Here we search 12 crystals that contain oxygen for a density of 4.785 g/cm³ within 0.200 g/cm³. We run PET-MAD-S 1.6 calculations in UPET, one candidate after the other.

To guide the search we use the mean atomic mass, already known for each candidate and listed below.

| candidate | structure | mean atomic mass (u) |
|---|---|---|
| Sr3Nb2O8 | R-3m | 44.36 |
| Li2Co3BiO8 | R-3m | 37.69 |
| ZrTiO4 | P2_12_12 | 33.85 |
| Ba2TaBiO6 | Fm-3m | 76.06 |
| Al2O3 | R-3m | 20.39 |
| ZrHfO4 | P-4m2 | 55.62 |
| W3MoO12 | Pmmm | 52.47 |
| CaTi2PbO6 | R3m | 43.90 |
| MgZn7O8 | Fm-3m | 38.12 |
| BaSrHfTiO6 | Cm | 54.73 |
| MgSnBi2O6 | Cm | 65.70 |
| CuCNO | Cm | 26.39 |

Earlier results for crystals that contain oxygen suggest a trend: a higher mean atomic mass usually comes with a higher density. The choice of candidates follows this trend.

We start with BaSrHfTiO6. Its density is 6.863 g/cm³. To bring the result down, we pick a crystal with a lower mean atomic mass, namely MgZn7O8 at 38.12 u. The calculation gives 6.555 g/cm³. The result is above the target, so the next candidate should have a lower mean atomic mass. We take CuCNO, whose mean atomic mass is 26.39 u, and get 3.298 g/cm³. A straight line through the last two results puts the target at a mean atomic mass of about 31.75 u. Of the candidates left, ZrTiO4 comes nearest, with 33.85 u, and it gives 4.941 g/cm³. So this crystal fits the target within the tolerance, and we stop here.